The goal is a defect formation energy of 15.805 eV, with a tolerance of 0.500 eV. We go through 12 hafnium vacancies one at a time and calculate the defect formation energy with SevenNet-l3i5 in SevenNet 0.13.0.

From earlier calculations, the outward shift of the neighbours of every candidate is already known:

| candidate | crystal structure | defect | mean outward shift of neighbours (Å) |
|---|---|---|---|
| Hf3GeO8 | P-43m | Hf vacancy, cell of 23 atoms | 0.18 |
| ZrHf5N6 | P-3m1 | Hf vacancy (site 2 of 3), cell of 35 atoms | 0.12 |
| Hf3CN2 | Immm | Hf vacancy (site 2 of 2), cell of 29 atoms | 0.13 |
| Hf3Ni2Si3 | Cmcm | Hf vacancy (16-fold site), cell of 47 atoms | -0.01 |
| ZrHfSe4 | – | Hf vacancy, sheet, cell of 35 atoms | 0.07 |
| HfSi | Pnma | Hf vacancy, cell of 31 atoms | -0.07 |
| HfO2 | P4_2/nmc | Hf vacancy, cell of 23 atoms | 0.12 |
| Hf4Al2CN | P-3m1 | Hf vacancy (next to 3 C), cell of 31 atoms | 0.13 |
| Hf3Ti3N4O6 | Cm | Hf vacancy (site 1 of 3), cell of 47 atoms | 0.15 |
| Hf4TiN5 | I4/mmm | Hf vacancy (site 2 of 2), cell of 49 atoms | 0.10 |
| HfSiC2 | P3m1 | Hf vacancy (site 3 of 3), cell of 35 atoms | 0.16 |
| ZrHf3O8 | P1 | Hf vacancy (site 1 of 3), cell of 23 atoms | 0.27 |

The search draws on earlier results for hafnium vacancies, which show that a larger outward shift of the neighbours mostly comes with a higher defect formation energy.

1. The search begins with the Hf vacancy in Hf4Al2CN. Its defect formation energy comes out at 4.589 eV.
2. This is too low, so the next candidate has a larger outward shift of the neighbours: the Hf vacancy in ZrHf3O8, at 0.27 Å. It gives 15.990 eV.

That identifies the crystal in question, which ends the search after two runs.